# Locating a crystal with a chosen density among crystals that contain zirconium

Aim of this experiment: find, among 16 crystals that contain zirconium, one with a density of 7.3 g/cm³ (tolerance 0.1 g/cm³). Method: PBE in the unnamed plane-wave code, one candidate after the other.

The following table gives the known mean atomic mass of the candidates.

```
candidate,mean atomic mass (u)
ZrSi3 (Cu3Au type),43.87
YZr2 (cubic Laves),90.45
Mg5ZrN2 (P4/mmm),30.10
ZrHfS3 (P4/mmm),73.18
Zr2SiC2 (P-3m1),46.91
ZrB2 (fluorite),37.61
ZrSi2 (P6/mmm),49.13
Zr3AlN4 (P-43m),44.59
ZrWS4 (P4/mmm),67.22
CaZr (WC type),65.65
Zr2WGe2 (P6/mmm),102.31
Zr2S3 (Cm),55.73
ZrNb2N3 (Cmmm),53.18
Zr3Ti (I4/mmm),80.38
ZrAgW (P4/mmm),127.64
ZrB2 (Pmmm),37.61
```

Previous results for crystals that contain zirconium suggest a rule we can use here: a higher mean atomic mass mostly comes with a higher density. We pick candidates accordingly.

We begin with ZrB2 (Pmmm). Result: 4.2 g/cm³. Too low. The next candidate should have a higher mean atomic mass, so we take Zr3Ti, whose mean atomic mass is 80.38 u. Result: 6.1 g/cm³. The last two results, on a straight line, point to a mean atomic mass of roughly 107.39 u. Among those left, Zr2WGe2 is closest (102.31 u). Result: 7.3 g/cm³. The search is complete: this is the crystal we were after, found after three runs.